Locating the strain along [010] under uniaxial stress at which Ga2BP3 (Cmc2_1) reached the desired mean nearest-neighbour distance

For Ga2BP3 (Cmc2_1), the aim was to find the strain along [010] under uniaxial stress at which the mean nearest-neighbour distance came to 2.090 Å, to within 0.001 Å. This was done by calculations with PBEsol, using the unnamed code. Only the settings -1.5, -0.75, 0, +0.75 and +1.5 % were open to calculation.

The search began at 0 %, where the value came out at 2.097 Å. So far the result had been too high. It is known that stretching a crystal usually moves its atoms apart. The search therefore moved to -1.5 %, and this gave 2.090 Å. It fell within the tolerance, so the search stopped at this point.